We search 14 crystals with the zinc-blende structure for a volume per atom of 10.140 Å³, allowing a tolerance of 0.800 Å³. Each candidate is treated individually with the chgnet package at the CHGNet 0.3.0 level. The mean atomic mass of each candidate, already known, is listed below.

```
candidate  mean atomic mass (u)
GeC                        42.3
BeSe                       44.0
GaN                        41.9
SiC                        20.0
GaAs                       72.3
MgO                        20.2
GeSn                       95.7
HgSe                      139.8
TlI                       165.6
BeO                        12.5
TiGe                       60.2
BeS                        20.5
MgS                        28.2
BeTe                       68.3
```

For crystals with the zinc-blende structure, prior data suggest that the mean atomic mass and the volume per atom rise together: a higher mean atomic mass mostly coincides with a larger volume per atom. This relation is used to guide the search. For the first candidate, GaAs, the calculation yields 23.683 Å³. With the result too high, MgS is selected for its lower mean atomic mass (28.2 u). Its calculated value is 23.052 Å³. The value lies above the target. The next candidate, BeO, has a lower mean atomic mass of 12.5 u and gives 7.006 Å³. The linear estimate based on the preceding two results gives a mean atomic mass of roughly 15.6 u. We therefore calculate SiC (20.0 u), the closest remaining candidate, and obtain 10.488 Å³. Accordingly, this is the crystal in question, and the search ends here.